To find the biaxial strain in the (0001) plane at which the volume per atom of CoNi2Si6 (P-3m1) comes to 12.86 Å³ (within 0.03 Å³), I did a series of PBE calculations with VASP. The setup allows runs at -1.5, -0.75, 0, +0.75 and +1.5 %, but not at any other setting.

Starting at +0.75 %, the calculation gave 13.26 Å³. With the current value too high, and given that stretching a crystal usually gives it more volume, the sensible next step was 0 %. It produced 13.11 Å³. A linear estimate from the last two runs gives about -1.25 %. Running at -1.5 %, the nearest setting available, gave 12.84 Å³. That was close enough, so the search ended after three runs.